### Finding the biaxial strain in the (001) plane that gives a target maximum zone-centre phonon frequency without LO shift for Al3AsP2 (Imm2)

Target: maximum zone-centre phonon frequency without LO shift of Al3AsP2 (Imm2) equal to 424.1 cm⁻¹ within 0.6 cm⁻¹, varying biaxial strain in the (001) plane. Method LDA, code VASP. There are no runs outside 0, +0.8, +1.6 and +2.4 %, so intermediate settings cannot be checked.

The initial calculation at 0 % gives 437.0 cm⁻¹. Too high at the extreme setting means the remaining settings are all on one side. The next run uses +0.8 % and returns 432.7 cm⁻¹. A straight-line estimate through the last two runs gives about +2.40 %. Running the nearest setting, +2.4 %, yields 424.1 cm⁻¹. The target was 424.1 cm⁻¹, and this result is within the tolerance, which ends the search.

Each run mentioned above is listed below, in the order it was performed.

\begin{tabular}{lr}
\hline
strain (\%) & max. phonon at Γ, no LO shift (cm⁻¹) \\
\hline
0 & 437.0 \\
0.8 & 432.7 \\
2.4 & 424.1 \\
\hline
\end{tabular}